At which pressure does the lattice parameter c of ZrTiPb2O6 (P4/mmm) come to 7.938 Å, to within 0.007 Å? Calculations with r2SCAN+rVV10 in VASP 6.6.1 are used to find out. Permitted settings for the runs: 0, 3, 6, 9 and 12 GPa.

The first run, at 0 GPa, gives 8.042 Å. Given that the present value is too high and that pressure usually shortens the lattice parameters, the appropriate next setting is 6 GPa. It gives 7.962 Å. A straight line through the last two runs reaches the target at about 7.8 GPa. The nearest available setting is 9 GPa, which gives 7.925 Å. Settings 6 GPa and 9 GPa are adjacent among those available, and the target of 7.938 Å lies between their results. Neither result is within the tolerance. The closest is that of 9 GPa, at 7.925 Å. Linear interpolation between the two results reaches 7.938 Å at about 7.9 GPa.